This entry determines the biaxial strain in the (100) plane at which TaNbO5 (Pmm2) attains a strain normal to the plane of 0.67 %, within a tolerance of 0.10 %. The calculations use PBE and were run in VASP. The available settings are restricted to -2, -1, +1 and +2 %, and no intermediate values can be computed.

The search begins at +2 %, where the value obtained is -1.42 %.

The next run uses -1 % and gives 0.74 %. This setting was chosen because the value so far was too low, and a crystal that is stretched in a plane usually gets thinner across it. The deviation from the target is within the tolerance, and the search ends here.